## Going through crystals of two elements to match an exciton binding energy

Which of 11 crystals of two elements has an exciton binding energy of 0.53 eV, within 0.08 eV? To find out, we run G0W0+BSE calculations in VASP 6.6.1, one candidate per run. For the structures, we used ones already relaxed with r2SCAN, a separate method from the one used here. We can write down the refractive index at 589 nm with excitons for each candidate, since earlier calculations already give it:

| candidate | structure | refractive index at 589 nm, with excitons |
|---|---|---|
| MgF2 | rutile | 1.38 |
| Al2O3 | Cmc2_1 | 1.59 |
| Al2O3 | C2/m | 1.70 |
| LiN3 | C2/m | 1.73 |
| MgO | R-3m | 1.69 |
| HfO2 | P4_2/nmc | 2.15 |
| MgO | P4_2/mnm | 1.67 |
| ZnO2 | Pa-3 | 1.83 |
| HfO2 | Pca2_1 | 2.24 |
| SiSe2 | I-42d | 2.56 |
| SrO2 | Cmcm | 1.66 |

Going by earlier results for crystals of two elements, those whose refractive index at 589 nm with excitons is higher mostly have an exciton binding energy that is smaller. That steers the next pick.

The search opens with SiSe2, with an exciton binding energy of 0.28 eV.

This undershoots. The search turns to HfO2 (Pca2_1), whose refractive index at 589 nm with excitons is lower at 2.24. The result is 0.58 eV.

That matches 0.53 eV, so the search ends here after two runs.